Finding a crystal with the wanted surface energy among films with (11-20) faces

The question: which of 12 films with (11-20) faces has a surface energy of 2.27 J/m², within 0.07 J/m²? We calculate the surface energy with PET-MAD-S 1.6 in UPET 0.3.1, one candidate at a time. We start from known values. Earlier calculations give the following mean nearest-neighbour distances:

| candidate | crystal structure | film | mean nearest-neighbour distance (Å) |
|---|---|---|---|
| NbInSi2(11-20) | R3m | 6.9 Å | 2.54 |
| InAg(11-20) | WC type | 9.5 Å | 2.83 |
| ScTlSe2(11-20) | R-3m | 3.9 Å | 2.73 |
| AuPdSn2(11-20) | P-3m1 | 8.3 Å | 2.71 |
| Mg2PCl(11-20) | P3m1 | 5.9 Å | 2.46 |
| WSiC2(11-20) | P6_3mc | 7.7 Å | 1.88 |
| Ba2Ag2BiP(11-20) | P-6m2 | 9.4 Å | 2.83 |
| WMoN(11-20) | R3m | 5.7 Å | 2.01 |
| B2SbAs(11-20) | R3m | 5.3 Å | 2.02 |
| CuPt(11-20) | R-3m | 6.8 Å | 2.56 |
| ZrTiCS(11-20) | R3m | 6.7 Å | 2.22 |
| Ge2PbC(11-20) | P-6m2 | 9.8 Å | 2.12 |

Earlier results for films with (11-20) faces show that those with a larger mean nearest-neighbour distance mostly have a lower surface energy. We use this to guide the choice.

First up is NbInSi2(11-20), with a surface energy of 1.01 J/m².

Below the target, so we choose B2SbAs(11-20), whose mean nearest-neighbour distance of 2.02 Å is smaller, and obtain 1.30 J/m².

Since the result is below the target, we pick WSiC2(11-20), with a smaller mean nearest-neighbour distance of 1.88 Å. Result: 2.29 J/m².

That is within the tolerance, so the search is over.